Calculations with MACE-MPA-0 in MACE 0.3.16, one candidate at a time, look for a Debye temperature of 432.87 K within 8.00 K among 10 crystals that contain sulfur. Earlier calculations give the volume per atom of each candidate:

```
candidate	structure	volume per atom (Å³)
MgZnCd2S4	Amm2	25.208
Fe2SbAsS2	Pc	15.479
Ba3GeS4	Pm-3m	30.930
Hf2TiNbS8	Cmm2	21.385
Mg2SeS	P-4m2	25.230
ZnAg2SiSe2S2	C2	23.209
Nb3CS2	P-3m1	14.383
AlAg2BS4	I-4	19.026
KYSO	P2/m	22.470
CuGeAsS	R3m	20.661
```

Previous results for crystals that contain sulfur mostly pair a larger volume per atom with a lower Debye temperature, and candidates are chosen accordingly.

First candidate: ZnAg2SiSe2S2, 216.55 K. Below the target, so a smaller volume per atom is tried next. Nb3CS2, at 14.383 Å³, gives 433.01 K. Match found after two runs: this crystal meets 432.87 K within tolerance.